## Matching a required elastic constant C11 within crystals of three elements

Which of 12 crystals of three elements has an elastic constant C11 of 67.5 GPa, within 4.0 GPa? The elastic constant C11 is calculated with r2SCAN+D3(BJ) in VASP, one candidate at a time. Earlier calculations provide the formation energy listed below for each candidate.

| candidate | structure | formation energy (eV/atom) |
|---|---|---|
| HfSeS | P3m1 | -1.724 |
| HfSeS | P-3m1 | -1.724 |
| GaInSe2 | R3m | -0.643 |
| TiSeS | P3m1 | -1.446 |
| SiBiTe3 | P-31m | -0.217 |
| ZrSi3S8 | P-3m1 | -0.883 |
| TaMoS4 | P-6m2 | -1.140 |
| AlInTe2 | P-6m2 | -0.424 |
| ReTeS | P6_3mc | -0.084 |
| BiSbTe3 | R3m | -0.198 |
| MoTeS | P6_3mc | -0.626 |
| Ga2TeSe | P3m1 | -0.517 |

Earlier results for crystals of three elements show that a higher formation energy mostly goes with a lower elastic constant C11. This guides the choice of candidates.

1. For SiBiTe3, the first candidate, the elastic constant C11 is 61.1 GPa.
2. The value lies below the target, so AlInTe2 is chosen for its lower formation energy, -0.424 eV/atom. It yields 65.4 GPa.

The result is within the tolerance. This crystal is the one sought, found after two runs.